## Ge4Sn (C2/m): share of Ge replaced by Si needed for a given volume per atom

Goal: find the share of Ge replaced by Si at which the volume per atom of Ge4Sn (C2/m) reaches 22.79 Å³, within 0.10 Å³. Calculated with PBEsol in the unnamed plane-wave code. We can compute at 0, 12.5, 50, 87.5 and 100 % and at no other settings.

First run at 0 %: 25.07 Å³. Too high at the first run, which sat at the edge of the settings. So we can only go one way. The next run uses 50 %. Result: 23.64 Å³. By a straight line through the last two points, the target lies at about 80 %. The run at 87.5 %, the closest setting available, gives 22.80 Å³. That is within the tolerance. We stop here.